For MgZn2O3 (Cm), the volume per atom is to be brought to 12.49 Å³ within 0.02 Å³ by choosing the biaxial strain in the (100) plane. Runs use SevenNet-0 in SevenNet. Calculations are limited to -1.2, 0, +1.2 and +2.4 %.

First run at 0 %: the result is 12.36 Å³. The value so far is too low. Since stretching a crystal usually gives it more volume, the next setting is +1.2 %, on the side this points to. It gives 12.49 Å³. That is within the tolerance, so the search ends here.